### Finding the share of Si replaced by Ge that gives Si (diamond) a desired mean nearest-neighbour distance

The question addressed here is at which share of Si replaced by Ge the mean nearest-neighbour distance of Si (diamond) reaches 2.446 Å, within 0.007 Å, and it is answered by revPBE calculations in GPAW. Calculations are available only at 0, 25, 50, 87.5 and 100 %, so the answer can be given only in terms of these settings.

The search begins at 87.5 %, where the calculation yields 2.480 Å.

With the value too high and only one point available, it is unclear which way the setting should move, so a further run is made at 50 %, where the result is 2.443 Å. The result is thus within the tolerance, which concludes the search after two runs.